### Screening crystals that contain lead for a target effective electron mass

The question was which of 13 crystals that contain lead had an effective electron mass of 0.54 mₑ, within 0.02 mₑ. The effective electron mass was calculated for one candidate at a time with r2SCAN+rVV10 in VASP. The crystal structures had been relaxed with rev-vdW-DF2 before these calculations.

Values of band gap from earlier calculations were available for all candidates and are given below.

\begin{tabular}{lr}
\hline
candidate & band gap (eV) \\
\hline
ScTaPb2O6 (Pmm2) & 2.940 \\
MgPbO2 (P4mm) & 1.964 \\
SnPb2Te2Se (P3m1) & 0.567 \\
Pb3SeO6 (P2\_1/m) & 2.435 \\
Pb4TeSe2S (Pm) & 0.341 \\
Pb2SO (P-4m2) & 0.399 \\
PbBi2Se4 (R-3m) & 0.576 \\
CdPb3O4 (P4mm) & 1.597 \\
CdPbTe2 (P-3m1) & 0.376 \\
TaPb2BiO6 (Pmm2) & 1.560 \\
TaPb2SbO6 (Pmm2) & 0.748 \\
Pb2Bi2Se5 (P-3m1) & 0.632 \\
Pb4Se3S (Pmm2) & 1.056 \\
\hline
\end{tabular}

Among crystals that contain lead, a larger band gap had mostly gone with a larger effective electron mass in earlier results. The choice was guided by this.

The search began with SnPb2Te2Se, which gave 0.14 mₑ. The value lay below the target, so CdPb3O4, with a larger band gap (1.597 eV), followed. It gave 0.48 mₑ. From the last two results, a straight line gave a band gap of about 1.779 eV for the target. MgPbO2, at 1.964 eV, was the nearest remaining crystal and gave 0.56 mₑ. The search ended here, since this was the crystal that had been sought.